The task is to find a minimum optical phonon frequency of 28 cm⁻¹, within 2 cm⁻¹, among 17 crystals of space group Cm that contain phosphorus. Candidates are calculated one at a time using GFN1-xTB in tblite 0.8.0. We start from the mean atomic mass of each candidate, already available and shown below.

| candidate | mean atomic mass (u) |
|---|---|
| In7As3P4 | 82.31 |
| In7AsP6 | 76.04 |
| Al7AsP6 | 32.12 |
| Al4Ga4As3P5 | 47.90 |
| Ga4SbAs2P3 | 64.34 |
| AlGa6As5P2 | 62.99 |
| Al5AsP3N | 31.68 |
| In5As3P2 | 86.08 |
| Al5As3P2 | 42.16 |
| AlGa2As2P | 57.87 |
| Ga5InAs5P | 72.42 |
| Al2GaIn2P5 | 50.82 |
| Ga4SbAs4P | 73.13 |
| Al5GaSbP5 | 40.11 |
| Al5As4P | 46.56 |
| In6SbAsP4 | 84.12 |
| Al3AsP2 | 36.30 |

For crystals of space group Cm that contain phosphorus, earlier results link a higher mean atomic mass to a lower minimum optical phonon frequency in most cases. Candidates are picked with this in mind.

First, Al5GaSbP5: the result is 39 cm⁻¹.

Too high. The next choice is Al2GaIn2P5, whose mean atomic mass of 50.82 u is higher, and its result is 56 cm⁻¹.

Against the rule of thumb, Al2GaIn2P5 took the value further from the target. The mean atomic mass alone does not decide the outcome, and we go on. Since the value is above the target, we turn to In7As3P4, with a higher mean atomic mass of 82.31 u. It returns 27 cm⁻¹.

That meets the target of 28 cm⁻¹ within the tolerance. The search ends here, after three runs.